## Finding a crystal with a chosen ionisation energy among films that contain zinc

Our task is to find, among 13 films that contain zinc, a crystal with an ionisation energy of 5.68 eV, within 0.04 eV. Each candidate gets its own PBE calculation in the unnamed plane-wave code. We know the mean nearest-neighbour distance of every candidate from earlier calculations. The table shows them.

```json
[
  {"candidate": "ZnSe(110)", "crystal structure": "zinc blende", "film": "14.2 Å", "mean nearest-neighbour distance (Å)": 2.45},
  {"candidate": "Zn2Hg3Te3Se2(11-20)", "crystal structure": "R3m", "film": "8.9 Å", "mean nearest-neighbour distance (Å)": 2.62},
  {"candidate": "ZnCdTeSe(11-20)", "crystal structure": "R3m", "film": "10.9 Å", "mean nearest-neighbour distance (Å)": 2.55},
  {"candidate": "Mg2ZnCdO4(010)", "crystal structure": "Cm", "film": "6.7 Å", "mean nearest-neighbour distance (Å)": 1.96},
  {"candidate": "HgZnTe2(11-20)", "crystal structure": "R3m", "film": "6.8 Å", "mean nearest-neighbour distance (Å)": 2.69},
  {"candidate": "Zn3Cd2Te2S3(11-20)", "crystal structure": "R3m", "film": "4.2 Å", "mean nearest-neighbour distance (Å)": 2.41},
  {"candidate": "Ca2MgZn3Sb4(10-11)", "crystal structure": "–", "film": "14 Å, Mg at the surface", "mean nearest-neighbour distance (Å)": 2.80},
  {"candidate": "ZnGeP2(110)", "crystal structure": "I-42d", "film": "5.8 Å", "mean nearest-neighbour distance (Å)": 2.32},
  {"candidate": "ZnCdTe2(11-20)", "crystal structure": "P3m1", "film": "9.0 Å", "mean nearest-neighbour distance (Å)": 2.70},
  {"candidate": "Zn2Hg2TeSe2S(11-20)", "crystal structure": "R3m", "film": "6.4 Å", "mean nearest-neighbour distance (Å)": 2.48},
  {"candidate": "Zn4CdO5(10-10)", "crystal structure": "–", "film": "14 Å, Cd at the surface", "mean nearest-neighbour distance (Å)": 2.00},
  {"candidate": "ZnBe3TeSe2S(010)", "crystal structure": "Cm", "film": "7.6 Å", "mean nearest-neighbour distance (Å)": 2.17},
  {"candidate": "ZnO(110)", "crystal structure": "zinc blende", "film": "6.5 Å", "mean nearest-neighbour distance (Å)": 1.92}
]
```

For films that contain zinc, earlier results tell us something useful: when the mean nearest-neighbour distance is larger, the ionisation energy is mostly lower. So we let the mean nearest-neighbour distance steer the search. The first candidate is Zn2Hg2TeSe2S(11-20), which gives 5.51 eV. That lands too low. We choose ZnSe(110), which has a smaller mean nearest-neighbour distance of 2.45 Å, and get 5.68 eV. This crystal fits 5.68 eV, and the search ends here after two runs.